The question is this. At what pressure does the lattice parameter a of Fe3Ni (Fm-3m) reach 5.5068 Å, within 0.0100 Å? We answer it with CHGNet 0.3.0 calculations in the chgnet package. Bear in mind that the runs are limited to 0, 3, 6, 9 and 12 GPa.

At 6 GPa, the starting point, the value is 5.5976 Å. The result so far is too high. Physics gives a guide here: pressure usually shortens the lattice parameters. Following it, we choose 9 GPa and obtain 5.5462 Å.

From the last two runs, a linear estimate gives roughly 11.3 GPa. The closest setting we can use is 12 GPa. There the value is 5.5016 Å. That lies within the tolerance. The search is complete after three runs.